Target: volume per atom of PtSe2 (CdI2 type) equal to 19.749 Å³, tolerance 0.020 Å³. Variable: biaxial strain in the (0001) plane. Method: PBE+D3(BJ). Program: VASP 6.6.1. Runs are available only at the following settings: -2.25, -1.5, -0.75 and 0 %.

At 0 %, the calculated value is 19.794 Å³. As stretching a crystal usually gives it more volume, a value that is too high indicates on which side to continue. The next run uses -0.75 % and yields 19.709 Å³. The search ends without a setting that satisfies the tolerance. Adjacent settings -0.75 % and 0 % bracket the target of 19.749 Å³, but both miss it by more than the tolerance. -0.75 % comes closest, with 19.709 Å³. By linear interpolation, the target would be reached at about -0.40 %.